Target: a mean nearest-neighbour distance of 2.1750 Å, within 0.0200 Å. Candidates: 14 crystals that contain tantalum. Each is calculated in turn with PBEsol, using VASP. Known beforehand is the mean atomic mass of every candidate:

```
candidate             mean atomic mass (u)
Ta2NbVC2 (P3m1)                      88.30
Ti2TaC2N (P-3m1)                     52.45
Ti2Ta2NbCo5 (P4/mmm)                 84.52
TaWMoP3 (Amm2)                       92.28
ScTaO4 (Cmmm)                        48.32
TaWC2 (P4/mmm)                       97.20
TaSbS5 (Amm2)                        66.14
TaNbCo6 (P4/mmm)                     78.43
Ta3Nb3CN5 (P4mm)                     75.30
TiTa2Cr2C5 (I4/mmm)                  57.38
TiTaNbC3 (I4mm)                      59.63
TaVO4 (Pmma)                         49.31
TiTaCu2 (Heusler)                    88.98
HfTaN2 (R3m)                         96.86
```

For crystals that contain tantalum, a higher mean atomic mass has mostly gone with a larger mean nearest-neighbour distance in earlier results, and the choice follows this.

The first candidate is TaWMoP3. Its mean nearest-neighbour distance comes out as 2.4605 Å.

To lower the result, the next crystal has a lower mean atomic mass: Ta3Nb3CN5, 75.30 u, giving 2.1858 Å.

The search is over: this is the crystal sought. Total: two runs.